Among 12 crystals that contain selenium, I am looking for one with a bulk modulus of 34.9 GPa, within 1.0 GPa. I calculate the bulk modulus one candidate at a time with PBE+D3(BJ) in VASP.

Here are the known values of the volume per atom for the candidates, taken from earlier calculations.

\begin{tabular}{lrr}
\hline
candidate & structure & volume per atom (Å³) \\
\hline
ZrTiSe4 & P-3m1 & 22.3 \\
InSe & P-6m2 & 29.3 \\
PtSeS & P2\_1/m & 18.6 \\
TiSnSe4 & P3m1 & 23.5 \\
HfPtSe4 & P2/m & 22.4 \\
Mo4TeSe7 & Pm & 20.3 \\
In4SeS3 & P1 & 23.9 \\
Hf2TeSe3 & P-3m1 & 25.2 \\
Ga2SeS & P-3m1 & 23.0 \\
Sc2Se3 & R-3m & 23.3 \\
ZrSiSe & P4/nmm & 18.0 \\
In4Te2SeS & Cm & 31.5 \\
\hline
\end{tabular}

Earlier results for crystals that contain selenium show that those with a larger volume per atom mostly have a lower bulk modulus, and I used this to guide my choice.

First I calculated In4Te2SeS, and the bulk modulus is 24.8 GPa.

The value is too low. So the next pick is InSe, whose volume per atom is smaller, at 29.3 Å³. It gives 26.7 GPa.

A straight line through the last two results puts the target at a volume per atom of about 19.8 Å³. Of the remaining candidates, Mo4TeSe7 comes nearest (20.3 Å³), and it gives 54.2 GPa.

Drawing a straight line through the two latest results suggests a volume per atom of roughly 26.6 Å³. The closest remaining crystal is Hf2TeSe3, at 25.2 Å³, which yields 32.6 GPa.

From a linear estimate over the last two runs, the volume per atom should be about 24.7 Å³. The closest remaining candidate is In4SeS3 at 23.9 Å³, which gives 35.5 GPa.

With this result, I have found the crystal I was looking for, after five runs.